At which biaxial strain in the (001) plane does the mean nearest-neighbour distance of SnPb3Te3S (P4/mmm) reach 3.0618 Å, within 0.0006 Å? This is determined by calculations with PBEsol in VASP. No settings other than -0.5, 0, +0.5 and +1 % were considered in the calculations.

At 0 %, the first run yields 3.0544 Å.

The next run used +1 %, which gave 3.0620 Å. This setting was chosen on the side indicated by physics, since stretching a crystal usually moves its atoms apart and the preceding value was too low.

This value lies within the tolerance, so the search was concluded after two runs.

From an interpolation between the runs, exactly 3.0618 Å is expected at about +0.974 %.